We have 12 crystals that contain bromine. We want one whose volume per atom is 14.060 Å³, give or take 0.800 Å³. Candidates are calculated one by one with r2SCAN+D3(BJ)-ATM in the unnamed code.

The table below gives the known mean atomic mass of each candidate.

```
candidate      structure  mean atomic mass (u)
Cs2PtBr6           Fm-3m                   104
TiPBr               P3m1                    53
MoPBr             P6_3mc                    69
Ti4BrN4Cl3          Fmm2                    36
KBrO3                R3m                    33
HC4BrN               P-1                    20
ZnH10C10Br4N2     P2_1/c                    20
As2SeSBrCl            Pm                    63
LaBr2Cl               Pm                    84
C5Br4             P2_1/c                    42
TaBiBr8             P2/m                   103
RuC3Br2O3           C2/m                    38
```

Earlier results for crystals that contain bromine show a pattern. Those with a higher mean atomic mass mostly have a larger volume per atom. This guides our choice.

1. Our first choice is TaBiBr8. The calculation gives 32.461 Å³.
2. Too high. The next candidate should have a lower mean atomic mass. We take HC4BrN (20 u), which gives 13.648 Å³.

That matches 14.060 Å³. The search ends after two runs.